For 8 crystals of two elements, the transverse speed of sound is not yet known. The crystal that reaches 2.667 km/s, within 0.070 km/s, is located by calculating the candidates successively with PET-OMat-S in UPET 0.3.1. For each of the candidates, the volume per atom is already known from previous calculations and is shown below.

| candidate | structure | volume per atom (Å³) |
|---|---|---|
| FeRu3 | Cu3Au type | 13.1 |
| MnPt4 | I4/mmm | 15.2 |
| CdO | wurtzite | 17.1 |
| In4Ni | I4_1/a | 23.3 |
| Fe3Ge | Cu3Au type | 12.0 |
| Ge3Pb | C2/m | 28.5 |
| ThRu2 | cubic Laves | 18.8 |
| TaP | WC type | 15.9 |

Among crystals of two elements, a larger volume per atom has generally gone together with a lower transverse speed of sound in earlier results, and the search makes use of this. Starting with TaP, one obtains a transverse speed of sound of 3.365 km/s. A larger volume per atom is called for, as the last value was too high. For ThRu2, with a volume per atom of 18.8 Å³, the calculation gives 0.720 km/s. According to a linear estimate, a volume per atom of approximately 16.7 Å³ should meet the target. The nearest of the remaining crystals is CdO, whose volume per atom is 17.1 Å³, and the calculation gives 1.892 km/s. The search is concluded with a negative result. According to the results so far and the rule applied, the volume per atom of the sought crystal ought to lie in the interval from 15.9 Å³ to 17.1 Å³. Every untried candidate lies outside it. The closest value recorded is 3.365 km/s, for TaP.